### How to search crystals of space group R3 for a target minimum direct gap

Here we search among 14 crystals of space group R3 for a minimum direct gap of 1.45 eV. A result within 0.10 eV counts as a match. We calculate the candidates one after another with LDA in GPAW. The atomic positions and cell shapes come from an earlier relaxation with PBEsol. We already know the mean atomic mass of every candidate. It is shown in the table below.

```
candidate,mean atomic mass (u)
Hf3Sn3N8,71.7
CsHgAs3O6,59.5
LaAlBi2O6,68.0
Al2Se3,58.2
Mg2HfSiO6,35.1
Sc2AlGaSe6,66.0
Ru4Si3Ge,70.1
Al2Te3,87.4
Ag6BiPS6,77.1
KLiNb2O6,32.8
LiTaNbAgO6,48.5
Ag6SbPS6,70.9
Sc2AlGaS6,37.9
CsCdP3O6,39.5
```

When we choose among the candidates, a pattern from earlier results helps. In crystals of space group R3, those with a higher mean atomic mass mostly have a smaller minimum direct gap. We begin the search with Mg2HfSiO6. The result is 4.91 eV. The result is above the target. Moving to a higher mean atomic mass leads to Al2Te3, whose mean atomic mass is 87.4 u. The calculation gives 0.56 eV. Joining the last two results with a straight line points to a mean atomic mass near 76.7 u. We choose Ag6BiPS6, whose mean atomic mass of 77.1 u is closest, and get 1.38 eV. Ag6BiPS6 meets the target with 1.38 eV. The search took three runs.